The task was to determine at which thickness of a hydrogen-capped film with (111) faces Si (diamond) has a band gap of 0.83 eV to within 0.02 eV. I answered it with PBEsol runs in GPAW. Before these calculations, I relaxed all structures with PBE. I can only run calculations at the following settings: 9.5, 12.6, 15.8 and 18.9 Å.

Starting point: 12.6 Å, result 0.97 eV. The value is above the target. To find the direction, I tried 15.8 Å, which gave 0.88 eV.

The direction was right, the step too small. At 18.9 Å I obtained 0.82 eV. The result lies within the tolerance of the target, so no further runs are needed.